This search looks for the biaxial strain in the (001) plane giving ZnSiAs2 (I-42d) a maximum zone-centre phonon frequency without LO shift of 394.95 cm⁻¹, with a tolerance of 0.80 cm⁻¹. Each run is a PBEsol calculation in VASP 6.6.1. The set-up allows -3, -2, -1 and 0 % only, so any answer has to come from one of these.

A first calculation at -2 % comes out at 400.82 cm⁻¹. Too high so far. A second run at -1 % is needed to see which way to move. Result: 395.00 cm⁻¹. Inside the tolerance, so no further runs are needed. Two runs in all.